**The share of Se replaced by S required for a chosen lattice parameter a in In2TeSe (single layer)**

The lattice parameter a of In2TeSe (single layer) depends on the share of Se replaced by S. We seek the setting that gives 4.15 Å, within 0.01 Å, using calculations with PBEsol in VASP. Calculations are available only at the following settings: 0, 33.3, 66.7 and 100 %.

The first run, at 66.7 %, gives 4.10 Å. The result lies below the target. To learn in which direction to move, we make a second run at 33.3 % and obtain 4.12 Å. Since the last step moved toward the target without reaching it, we continue to 0 %, where the result is 4.15 Å. The result therefore meets the target within the tolerance. In total, three runs were needed.